# Pressure as a control parameter for the density of Ni3Sn4 (C2/m)

Calculations with PBE in VASP 6.6.1 are used to locate the pressure at which Ni3Sn4 (C2/m) has a density of 8.672 g/cm³, within 0.020 g/cm³. Calculations are available only at 0, 1.5, 3 and 6 GPa.

The first run, at 1.5 GPa, gives 8.541 g/cm³. So far the value is too low. It is known that pressure raises the density. The next run accordingly used 3 GPa and obtained 8.660 g/cm³. The value falls within the tolerance, which ends the search after two runs.